This example asks at which biaxial strain in the (0001) plane the density of AlGaO3 (R3m) equals 4.66 g/cm³, to within 0.01 g/cm³. We answer it by calculations in Quantum ESPRESSO with rev-vdW-DF2. Calculations are available only at the following settings: 0, +0.5, +1 and +1.5 %.

At 0 %, the first calculation gives 4.64 g/cm³.

Since the first run already sat at one end of the range of settings and its value was too low, the remaining candidates all lie on one side of it. Of these, +1 % comes next, and it gives 4.70 g/cm³.

A straight line through the last two runs reaches the target at about +0.33 %. The nearest available setting is +0.5 %, which gives 4.66 g/cm³.

This lies close enough to the target, and we stop here.

The runs described above are set out in the next table, in the same order in which they were carried out.

| strain (%) | density (g/cm³) |
|---|---|
| 0 | 4.64 |
| 1 | 4.70 |
| 0.5 | 4.66 |